So here's the problem: for Ti4H5 (P-42m), what biaxial strain in the (001) plane gives a strain normal to the plane of 1.970 %, to within 0.400 %? We'll work it out with PBEsol calculations in VASP. The set of possible runs is limited to -3, -1.5, +1.5 and +3 %.

The first run, at −3 %, gives 3.395 %.

The value so far is too high. We know that a crystal that is stretched in a plane usually gets thinner across it, so the next setting should lie on the side that corrects this. That points to −1.5 %, which gives 1.780 %. That meets the target of 1.970 % within the tolerance. The search took two runs in total.